## Locating the share of Al replaced by In at which Al6SbAs3P2 (Cm) attains a given formation energy

To establish the share of Al replaced by In that gives Al6SbAs3P2 (Cm) a formation energy of -0.5226 eV/atom (tolerance 0.0100 eV/atom), a series of PET-MAD-S 1.6 calculations was performed with UPET 0.3.1. Runs are available at 0, 16.7, 66.7, 83.3 and 100 % and at no other settings.

The search started at 83.3 %, where the value obtained was -0.3691 eV/atom.
The value is too high, and one point alone does not indicate the direction of the trend. A second run at 100 % gave -0.3277 eV/atom.
A straight line through the last two points reaches the target at about 21 %. The nearest available setting is 16.7 %, which gave -0.5204 eV/atom.
The result is within the tolerance, and no further runs were needed. In total the search took three runs.